**A search over crystals of three elements for a target minimum direct gap**

Take 13 crystals of three elements. We look for a minimum direct gap of 4.016 eV, with a tolerance of 0.100 eV. We calculate one crystal after another with r2SCAN in the unnamed plane-wave code.

The table below lists the volume per atom for each candidate. These values come from earlier calculations.

| candidate | structure | volume per atom (Å³) |
|---|---|---|
| YAl2N3 | P3m1 | 12.8 |
| Li2TiF6 | P4_2/mnm | 10.5 |
| Ba2PbO4 | I4/mmm | 17.8 |
| Ag2SO3 | P2_1/c | 14.6 |
| Zn2GeO3 | P3m1 | 13.5 |
| AlGa4Sb5 | I-4m2 | 29.0 |
| Pb3Se2S | Immm | 28.5 |
| LiAu7O4 | C2/m | 16.9 |
| HfSnS4 | I-4 | 29.4 |
| Hf4SeS7 | R3m | 23.5 |
| Zr4HfO10 | Immm | 10.9 |
| GaBP2 | R3m | 15.8 |
| BaSnO2 | P4mm | 18.6 |

We can lean on earlier results for crystals of three elements. In those, the minimum direct gap is mostly smaller where the volume per atom is larger. So we pick candidates with that in mind.

Take LiAu7O4 first. It gives 0.717 eV. Below target. We go to Li2TiF6, with its smaller volume per atom of 10.5 Å³, and get 5.107 eV. The last two results define a straight line. That line reaches the target near a volume per atom of 12.1 Å³. So we take YAl2N3, at 12.8 Å³, and get 3.057 eV. Draw a straight line through the last two results. It puts the target at a volume per atom of about 11.7 Å³. Of the crystals left, Zr4HfO10 comes nearest, at 10.9 Å³. It gives 4.027 eV. This meets 4.016 eV within the tolerance. So the search has found its crystal.